Screening crystals that contain magnesium by volume per atom

One of 13 crystals that contain magnesium is to be found whose volume per atom is 16.20 Å³, to within 0.70 Å³. PBEsol calculations in Quantum ESPRESSO treat one candidate at a time. The mean atomic mass of each candidate is already known:

```
candidate    structure  mean atomic mass (u)
MgZn2O3           P31m                  33.8
MgSnN2            P3m1                  42.8
MgGeSb2            R3m                  85.1
Mg3Br4F2        I4/mmm                  47.8
BaNa2MgP2O8      P-3m1                  28.4
Mg2ZnCdS4         C2/m                  44.3
MgB2            P6/mmm                  15.3
Mg2Ag2CO           R3m                  48.7
LiMgCdPd         F-43m                  62.5
Y2MgSe4         spinel                  74.0
MgSc2AlAg4      P4/nmm                  71.6
Mg2ScTa           Pmm2                  68.6
MgNiO2            R-3m                  28.7
```

The choice uses a trend from earlier results for crystals that contain magnesium: where the mean atomic mass is higher, the volume per atom is mostly larger.

Starting with MgSc2AlAg4, the calculation gives 17.81 Å³.

The value exceeds the target, so the choice moves to a lower mean atomic mass. Mg2ScTa (68.6 u) gives 20.07 Å³.

Mg2ScTa moved the result away from the target, against the rule of thumb. So mean atomic mass is not all that counts. The search continues. Since the value is too high, the next candidate has a lower mean atomic mass: LiMgCdPd, with 62.5 u. Result: 16.39 Å³.

With this result the target 16.20 Å³ is met, and this crystal is the answer.